Searching among crystals of space group Amm2 for a wanted density

We search among 11 crystals of space group Amm2 for one whose density equals 14.2 g/cm³ to within 0.3 g/cm³. Each candidate is calculated in turn, using PET-OMat-S in UPET.

Below, the candidates are listed together with their mean atomic mass, which is already known.

```
candidate    mean atomic mass (u)
Mg2CrMoO8                      27
Li12Ga4SO11                    20
Al2In2SbP3                     62
Mn5FeGe2                       59
Ta2Co3Mo3                     103
HfCo2WO8                       51
Zr3Ta3Ga4                     110
TaSb2PO10                      44
Si4Ge3C                        43
Co2Pt4Ge3                     124
Ti3SiN2                        33
```

In earlier results for crystals of space group Amm2, a higher mean atomic mass has mostly been accompanied by a higher density. We use this trend to decide which of the candidates to examine.

For the first candidate, Li12Ga4SO11, the density is found to be 3.0 g/cm³. Being below the target, the result points toward a higher mean atomic mass, so we calculate Co2Pt4Ge3 (124 u) and find 14.1 g/cm³. This is within the tolerance around the target of 14.2 g/cm³, so the crystal sought has been found.